This section searches 8 crystals that contain silicon for a maximum zone-centre phonon frequency without LO shift of 421 cm⁻¹ within 6 cm⁻¹, calculating one candidate after another with PET-OMat-S in UPET 0.3.1. The mean nearest-neighbour distance of each candidate is known from earlier calculations and is listed below.

\begin{tabular}{lrr}
\hline
candidate & structure & mean nearest-neighbour distance (Å) \\
\hline
Mg2SiSnN4 & I-4 & 1.8982 \\
NiPtSi & P3m1 & 2.3492 \\
Pd4SiGe3 & Pm & 2.5018 \\
HfNiRuSi2 & I-4m2 & 2.4451 \\
MgSiP2 & P3m1 & 2.2933 \\
SrMn2Si2 & P4mm & 2.4930 \\
TiPdSi2 & Pmc2\_1 & 2.4697 \\
TiTaSi2Ge2 & C2 & 2.5986 \\
\hline
\end{tabular}

Rule from earlier results, limited to crystals that contain silicon: a larger mean nearest-neighbour distance mostly goes with a lower maximum zone-centre phonon frequency without LO shift. This rule guides the choice. The first candidate is SrMn2Si2, with a maximum zone-centre phonon frequency without LO shift of 379 cm⁻¹. The value is below the target, which calls for a smaller mean nearest-neighbour distance. TiPdSi2, at 2.4697 Å, gives 420 cm⁻¹. This crystal is the one sought, and the search ends after two runs.